### Setting the electronic permittivity of WMoS4 (P-6m2) through the choice of pressure

The aim is the pressure that brings the electronic permittivity of WMoS4 (P-6m2) to 12.6, within 0.1. Calculations with PBE+D3(BJ) in VASP 6.6.1 answer this. Runs exist for 0, 1.5, 3 and 6 GPa and for no other setting.

We start at 0 GPa, which gives 12.2. The first run, at the limit of the available settings, gave too low a value. Only the settings on one side are left, and 1.5 GPa is tried next: 12.6. The target of 12.6 is thus met within tolerance, after two runs.